# Matching a desired electron affinity among films with (11-20) faces that contain nitrogen

Among 11 films with (11-20) faces that contain nitrogen, the search looks for one whose electron affinity comes to 4.51 eV, give or take 0.06 eV, calculating candidates one by one with PBE in CP2K. The geometry of each crystal came from an earlier relaxation with PBEsol, a method other than the one used for the values here. For every candidate, the band gap is known from previous calculations, as the following table shows.

| candidate | crystal structure | film | band gap (eV) |
|---|---|---|---|
| Sc3AlN4(11-20) | R-3m | 6.2 Å | 1.101 |
| MgGeN2(11-20) | P3m1 | 9.6 Å | 0.749 |
| InBAsN(11-20) | R3m | 3.5 Å | 1.727 |
| BN(11-20) | wurtzite | 5.1 Å | 3.933 |
| Al2GaInN4(11-20) | P3m1 | 8.1 Å | 1.369 |
| ScInPN(11-20) | R3m | 5.6 Å | 0.995 |
| InAlN2(11-20) | P3m1 | 9.9 Å | 1.095 |
| Ga2AsN(11-20) | R3m | 5.4 Å | 0.367 |
| ScAlN2(11-20) | – | 8 Å, Al at the surface | 0.704 |
| Al3InN4(11-20) | P3m1 | 6.4 Å | 1.585 |
| ScAlGaN3(11-20) | P3m1 | 8.1 Å | 1.842 |

Earlier results for films with (11-20) faces that contain nitrogen offer a useful guide: among them, a larger band gap mostly goes with a smaller electron affinity. That pattern shapes the choice of which candidate to try.

The first candidate is BN(11-20), and its electron affinity comes out at 2.63 eV. Being too low, the result points towards a smaller band gap, so Al2GaInN4(11-20) is tried next. Its band gap is 1.369 eV, and it yields 4.09 eV. A linear estimate places the target at a band gap of around 0.631 eV, so the next candidate is ScAlN2(11-20), whose band gap is 0.704 eV. It gives 2.95 eV. The result for ScAlN2(11-20) moved away from the target, against the rule of thumb, so the band gap is evidently not all that counts. The search goes on. Since the value is below the target, the search moves to a crystal with a smaller band gap, namely Ga2AsN(11-20) (0.367 eV), which gives 4.53 eV. The result sits close enough to the target to settle the matter, and the search ends with this crystal after four runs.